This brief records a search for the share of Ge replaced by Pb that brings the band gap of GeTe (R3m) to 0.786 eV, to within 0.020 eV, using r2SCAN as implemented in VASP. Results can be obtained at 0, 25, 50, 75 and 100 %. Intermediate or additional settings are not available.

A first calculation is made at 25 %, with the result 0.730 eV. The first value lies below the target. To determine which way to proceed, a second calculation is made at 50 %, giving 0.789 eV. The target is thereby reached within the tolerance, which ends the search after a total of two runs. By interpolation, a value of precisely 0.786 eV corresponds to roughly 48.7 %.